For NbInS4 (Cmmm), we look for the pressure that brings the change in volume per atom to -4.8 %, within 0.3 %. Each setting is calculated with PBEsol, using CP2K. The available settings are 2, 4, 6 and 8 GPa. Runs at other values are not possible.

Starting at 2 GPa, the value comes out as -2.5 %.

Next run: 4 GPa, which gives -4.7 %. It was chosen because the first run used a setting at one end of the range and gave too high a value, so all remaining candidates lie on one side.

With this, the target -4.8 % is met within the tolerance. The search is complete.